Finding the thickness of a hydrogen-capped film with (11-20) faces that gives SnC (wurtzite) a prescribed minimum direct gap

At what thickness of a hydrogen-capped film with (11-20) faces does the minimum direct gap of SnC (wurtzite) come to 1.97 eV? A result within 0.06 eV is accepted, and each run is made with PBEsol in the unnamed code. Only a limited set of settings is available for the calculations, namely 5.3, 7.1, 8.9 and 10.7 Å.

A starting value of 2.57 eV is obtained at 7.1 Å. A value above the target is obtained, and a second point is needed to see the trend. At 10.7 Å, the result is 1.93 eV. Since this lies within the tolerance, no further run is needed.